Sought here is the biaxial strain in the (0001) plane at which NbWS4 (P-6m2) attains a density of 6.32 g/cm³, within 0.02 g/cm³, as calculated with vdW-DF-C09 in SIESTA. Runs are restricted to -1.6, -0.8, 0, +0.8 and +1.6 %, and no intermediate settings can be computed.

With the first setting, 0 %, the value is 6.23 g/cm³. Because stretching a crystal usually lowers its density, a value that is too low calls for a move toward −0.8 %. The run there gives 6.32 g/cm³. Since the result falls within the tolerance of the target, the search ends.